The biaxial strain in the (001) plane is varied until the calculated volume per atom of Ag5Cl4F (I4/mmm) comes within 0.1 Å³ of 20.6 Å³. All runs use PBEsol in VASP 6.6.1. Results may be obtained at -1.2, 0, +1.2 and +2.4 %, but not at intermediate or other settings.

The first run, at 0 %, gives 20.4 Å³. At this stage the result was too low. It is known that stretching a crystal usually gives it more volume. Accordingly, the search moved to +2.4 %, where the calculated value was 20.9 Å³. A straight line through the last two runs reaches the target at about +1.0 %. The nearest available setting, +1.2 %, gives 20.6 Å³. This satisfies the tolerance. In total the search comprised three runs.